Which of 12 crystals of space group P3m1 that contain carbon has a band gap of 0.55 eV, within 0.08 eV? We calculated the band gap with LAK in VASP, one candidate at a time. These calculations were performed on structures relaxed earlier with PBE. The mean atomic mass of each candidate is already known and is listed below.

| candidate | mean atomic mass (u) |
|---|---|
| GeSnC2 | 53.84 |
| MoSiC2 | 37.01 |
| Ge5C3 | 49.90 |
| TiSiC2 | 24.99 |
| Si3Sn2C5 | 38.17 |
| Si5SnC6 | 27.60 |
| Si3Pb2C5 | 55.87 |
| SiSn2C | 69.38 |
| Zr2Mo3Sn2C3 | 74.38 |
| Si5PbC6 | 34.97 |
| TiRu3CN3 | 50.64 |
| Si3Ge2C5 | 28.96 |

Earlier results for crystals of space group P3m1 that contain carbon show that those with a higher mean atomic mass mostly have a smaller band gap. This trend was used to guide the choice among the candidates.

The search started with Si5PbC6, whose band gap comes out as 0.76 eV. To lower the result, we selected a crystal with a higher mean atomic mass: Si3Sn2C5, at 38.17 u. Its calculation yields 1.68 eV. Contrary to the rule of thumb, the result for Si3Sn2C5 moved away from the target, indicating that the mean atomic mass is not the only factor. Since the result is too high, Si3Pb2C5, whose mean atomic mass is higher at 55.87 u, was calculated next, giving 0.55 eV. This crystal thus satisfies the target of 0.55 eV within the tolerance and is the one sought.